# Matching a target effective hole mass within crystals that contain arsenic

Among 11 crystals that contain arsenic, you look for an effective hole mass of 0.129 mₑ, with a tolerance of 0.008 mₑ. The calculations run one by one in VASP 6.6.1 with SCAN. All calculations use geometries relaxed beforehand with PBE.

Earlier calculations give the band gap for every candidate. We collect these values in the following table.

\begin{tabular}{lr}
\hline
candidate & band gap (eV) \\
\hline
Al5GaIn6As2P10 (P1) & 1.5 \\
Al4AsP3 (Cm) & 1.8 \\
Al2AsP (R3m) & 1.7 \\
Au2AsPO8 (C2) & 2.2 \\
Al3Ga3Sb2As4 (Cm) & 0.7 \\
AgAsS2 (R-3m) & 0.4 \\
Al3Ga4As7 (R3m) & 0.8 \\
AlGa2In3AsP5 (P1) & 1.0 \\
In4AsP3 (Cm) & 0.4 \\
Al2SbAs (R3m) & 0.7 \\
AlBSbAs (P3m1) & 0.8 \\
\hline
\end{tabular}

For crystals that contain arsenic, previous calculations show that band gap and effective hole mass mostly rise together. A larger band gap thus points to a larger effective hole mass, and we choose accordingly.

First you compute AlBSbAs and get 0.235 mₑ.

The value is too high. Next is Al3Ga3Sb2As4, whose band gap of 0.7 eV is smaller, and the result is 0.128 mₑ.

That matches the target of 0.129 mₑ, and the search ends after two runs.